I searched 13 crystals of four elements for a bulk modulus of 100 GPa, allowing 6 GPa either way, calculating one candidate at a time with SevenNet-0+D3(BJ) in SevenNet 0.13.0. Earlier calculations give the formation energy for all candidates. I list them below.

| candidate | structure | formation energy (eV/atom) |
|---|---|---|
| InSbTeSe2 | R3m | -0.35 |
| Y2TaNbO8 | P2 | -3.26 |
| MgCd2HgTe4 | Pm | -0.41 |
| SiGeSn2O8 | I-4 | -1.93 |
| Hf2SiSnO8 | I-4m2 | -2.86 |
| AlGaIn2O6 | R3 | -2.07 |
| BiSb3Te3S3 | Cm | -0.26 |
| Ba2TaAlO6 | Fm-3m | -3.13 |
| LiAgAu2I8 | P-1 | -0.58 |
| PtSnSe2S2 | C2/m | -0.39 |
| AlIn2AsN2 | Cm | -0.16 |
| Sc2Cd3SnO8 | Cm | -2.05 |
| Ba3HfSn2O9 | P4/mmm | -2.75 |

Earlier results show that, among crystals of four elements, a higher formation energy mostly goes with a lower bulk modulus. This guided which candidate I tried next.

First I calculated Ba2TaAlO6 and got 160 GPa. The value lies above the target, so I went on to Sc2Cd3SnO8, whose formation energy is higher (-2.05 eV/atom). It gave 98 GPa. The value is close enough to 100 GPa, so this crystal is the one I wanted, found after two runs.